Find, with LDA in GPAW, the strain along a shortest lattice vector under uniaxial stress that gives NiSBr (single layer) a work function of 5.521 eV within 0.005 eV. Only the settings 0, +1.5, +3 and +6 % are available for runs.

The run at 0 % comes out at 5.500 eV. With the extreme setting the value is too low, which leaves settings on one side only. +3 % comes next and gives 5.548 eV. A linear estimate puts the target at about +1.3 %, so +1.5 % is next and gives 5.522 eV. This matches 5.521 eV within the tolerance. The search ends after three runs.